To establish the biaxial strain in the (010) plane at which the mean nearest-neighbour distance of AlIn3N4 (Cm) equaled 2.0031 Å to within 0.0010 Å, a series of LDA calculations was run in VASP 6.6.1. Only the settings -2.25, -1.5, -0.75 and 0 % were available for the calculations.

A first calculation was performed at 0 % and yielded 2.0063 Å.

It is known that stretching a crystal usually moves its atoms apart. As the current value was too high, -0.75 % was tried next and yielded 2.0007 Å. The search ended without a match. The neighbouring settings -0.75 % and 0 % bracketed the target of 2.0031 Å, yet both results were outside the tolerance. -0.75 % came closest, at 2.0007 Å, and a straight line between the two results reached the target at roughly -0.43 %.